Which of the point defects in crystals that contain cobalt reaches the wanted substitution energy

Calculations with MACE-MPA-0 in MACE are used to find which of 8 point defects in crystals that contain cobalt has a substitution energy of -0.43 eV. Candidates are taken one by one, and a deviation of up to 0.08 eV is accepted.

Earlier calculations give the change in volume per atom for each candidate, as listed below.

```
candidate	crystal structure	defect	change in volume (%)
Co3IrSi4	R3	Ga-doped, cell of 32 atoms	0.7
AlCoCu	half-Heusler	Mn-doped, cell of 24 atoms	-0.4
Co3Ni2Si10	C2/m	Cu-doped, cell of 30 atoms	1.0
AlGaFeCo	P4mm	Cd-doped, cell of 32 atoms	3.0
Co2NiSiGe	P-6m2	Fe-doped, +1.5% biaxial strain in the (0001) plane, cell of 30 atoms	0.0
TaCo2	cubic Laves	Rh-doped, cell of 24 atoms	1.4
MgCo2S4	spinel	I-doped, cell of 28 atoms	2.2
Al3CoCuIr	P4mm	Ga-doped, cell of 24 atoms	0.3
```

For point defects in crystals that contain cobalt, earlier results show that the substitution energy is mostly higher where the change in volume per atom is larger. This helps in choosing which candidate to try.

First comes Ga-doped Co3IrSi4, with a substitution energy of 0.52 eV. That is too high, so the next candidate has a smaller change in volume per atom: Mn-doped AlCoCu, with -0.4 %. It gives -0.40 eV. This crystal is the one that was looked for, and the search ends after two runs.